**Steering the density of Cd3Ni4Ge3 (P2/m) with the pressure**

Which pressure puts the density of Cd3Ni4Ge3 (P2/m) at 9.21 g/cm³, allowing 0.05 g/cm³ either way? Runs with PBEsol in SIESTA provide the answer. Runs were possible at a fixed set of values, namely 0, 5, 10, 15 and 20 GPa.

The search begins at 20 GPa, which gives 9.68 g/cm³. So far the value is too high. Physics tells us that pressure raises the density. That points the search toward 15 GPa. The run there gives 9.46 g/cm³. By a linear estimate, the target lies near 9.3 GPa. The next run uses the closest setting, 10 GPa. It returns 9.22 g/cm³. That counts as a match for 9.21 g/cm³. The search stops after three runs.

For reference, the following table collects each run from the text in its original order.

| pressure (GPa) | density (g/cm³) |
|---|---|
| 20 | 9.68 |
| 15 | 9.46 |
| 10 | 9.22 |